Calculations with PBE in VASP, one candidate at a time, should find which of 14 crystals of space group P6_3/mmc has a density of 8.014 g/cm³ within 0.300 g/cm³.

The table below lists the mean atomic mass of each candidate, which is already known:

```
candidate  mean atomic mass (u)
CsInCl3                   70.82
ZrMoN2                    53.80
YAlFe3Si                  51.92
Zn3Cu                     64.92
ZnPb3                    171.74
CdSe                      95.69
VHI                       59.62
RbLiS                     41.49
PbSe                     143.09
WN2                       70.62
Ti3Ga                     53.33
CaGa2P2                   48.29
GaInSe3                   84.29
Ir2Si                    137.51
```

The choice follows a trend from earlier results for crystals of space group P6_3/mmc: those with a higher mean atomic mass mostly have a higher density.

1. Starting with WN2, we find a density of 12.103 g/cm³.
2. The result lies above the target. We therefore turn to CaGa2P2, whose mean atomic mass of 48.29 u is lower, and obtain 3.741 g/cm³.
3. A linear estimate from the last two results points to a mean atomic mass near 59.70 u. The closest remaining candidate is VHI (59.62 u), which yields 4.184 g/cm³.
4. This is too low, so the next candidate has a higher mean atomic mass: Zn3Cu, with 64.92 u. It gives 7.790 g/cm³.

The crystal thus fulfils the condition, and the search ends after four runs.